### Reaching a target lattice parameter a in Pt2Si (I4/mmm) by adjusting the share of Pt replaced by Zn

Which share of Pt replaced by Zn gives Pt2Si (I4/mmm) a lattice parameter a of 3.906 Å, within 0.001 Å? Calculations with PBEsol, carried out in the unnamed code, settle this. The accessible settings are limited to 0, 3.12, 6.25 and 12.5 %.

The search begins at 3.12 %, which yields 3.923 Å. Since the value is too high and one run gives no trend, a further run follows at 6.25 %. It gives 3.918 Å. The last two runs define a straight line that meets the target at roughly 13.8 %. The setting 12.5 % lies closest to this. It gives 3.907 Å. This result is within the tolerance. No further run is needed.